**Adjustment of pressure to set the mean nearest-neighbour distance of Nb2S5 (I4/mmm)**

Calculations with PET-OMAD-S in UPET were used to find the pressure giving Nb2S5 (I4/mmm) a mean nearest-neighbour distance of 2.2736 Å, within 0.0030 Å. The set of settings was fixed in advance at 0, 2, 4 and 6 GPa, so runs could be made at these values only.

The search began at 0 GPa, which gave 2.3196 Å. With the value so far too high, the search moved to the side indicated by the physics, because pressure usually brings the atoms closer together. The run at 2 GPa gave 2.2954 Å.

The last two runs, joined by a straight line, met the target near 3.8 GPa. The next run used 4 GPa, as near as was available, and gave 2.2741 Å. This was close enough to 2.2736 Å, and the search was closed after three runs.